The aim is to find the strain along [0001] under uniaxial stress at which the volume per atom of AlGa3In3Sb7 (R3m) reaches 32.26 Å³, to within 0.03 Å³. This is answered with PBE calculations in VASP. Only the settings -3, -2, -1 and 0 % are available for these runs.

Starting at 0 % yields 32.81 Å³. The value so far is too high. Since stretching a crystal usually gives it more volume, the next setting lies on the side this indicates, and -1 % gives 32.62 Å³.

Fitting a straight line to the last two results puts the target at roughly -2.9 %. The closest setting that can be used is -3 %, and it gives 32.27 Å³. The result is within tolerance, which concludes the search.